Finding the share of Si replaced by Sn at which SiGe (wurtzite) has the desired bulk modulus

The question is at which share of Si replaced by Sn the bulk modulus of SiGe (wurtzite) reaches 68.5 GPa, within 1.0 GPa. I answered it with PET-MAD-S 1.6 calculations in UPET 0.3.1. We can run the calculations at 0, 33.3, 66.7, 83.3 and 100 % and at no other setting.

At 66.7 %, the first calculation gives 57.9 GPa.

The value is below the target. With a single point the direction is unknown, so I tried 100 % next, which gives 50.9 GPa.

The last step went the wrong way, so the next run is at 0 %, on the other side. It gives 80.2 GPa.

Linearly, the last two runs point to about 40 %. The nearest setting is 33.3 %, and the calculation there gives 67.8 GPa.

This is close enough to 68.5 GPa, and the search ends after four runs.